Which of 11 crystals that contain fluorine has a band gap of 1.08 eV, within 0.20 eV? The band gap is calculated with HSE06 in VASP, one candidate at a time. The crystal structures were relaxed beforehand with rev-vdW-DF2, a different method from the one used for these values. Below, the known mean atomic mass of each candidate is listed:

| candidate | mean atomic mass (u) |
|---|---|
| SrBeF4 (Pmmn) | 28.77 |
| CuBiNF (P3m1) | 76.38 |
| Sn4AsClF4 (Cm) | 66.12 |
| GeF2 (fluorite) | 36.88 |
| CuSn2SbF8 (P4mm) | 47.89 |
| GeF2 (P2_12_12_1) | 36.88 |
| GeF2 (rutile) | 36.88 |
| Sn2OF2 (C2/m) | 58.28 |
| AgBiNF (P3m1) | 87.46 |
| BePbF4 (Pnma) | 48.70 |
| GeF2 (Pnma) | 36.88 |

The choice is guided by earlier results for crystals that contain fluorine, where a smaller band gap is mostly found together with a higher mean atomic mass.

1. We start with CuSn2SbF8. Its band gap comes out as 3.70 eV.
2. The result is too high, so the search moves to a higher mean atomic mass. For Sn4AsClF4, with 66.12 u, the value is 1.01 eV.

Here the search ends, since this is the crystal we wanted.